Among 8 crystals that contain aluminium, we look for one with an effective hole mass of 0.285 mₑ ± 0.040 mₑ. Candidates are calculated one by one with PBE in GPAW. The table lists the band gap of each candidate, taken from earlier calculations.

| candidate | band gap (eV) |
|---|---|
| AlTlH4 (I-4m2) | 2.310 |
| AlP (zinc blende) | 1.632 |
| LuMgAlO4 (I4mm) | 1.304 |
| GaAlN2 (R3m) | 2.431 |
| LuAl3O6 (R3) | 4.829 |
| Sc2AlIn3N6 (Cm) | 1.144 |
| AlSb (wurtzite) | 0.950 |
| ScAlGa2N4 (P2/m) | 1.102 |

The choice follows a trend from earlier results for crystals that contain aluminium: where the band gap is larger, the effective hole mass is mostly larger as well. The first candidate is LuMgAlO4, with an effective hole mass of 1.196 mₑ. To bring the value down, the next choice has a smaller band gap: ScAlGa2N4, with 1.102 eV, giving 0.585 mₑ. The value is too high. Moving to a smaller band gap, we take AlSb, whose band gap is 0.950 eV, and obtain 0.198 mₑ. The search ends without a match. Based on the results so far and the rule guiding the search, the wanted crystal should have a band gap between 0.950 eV and 1.102 eV, but none of the untried candidates falls in that range. The closest result was that of AlSb, at 0.198 mₑ.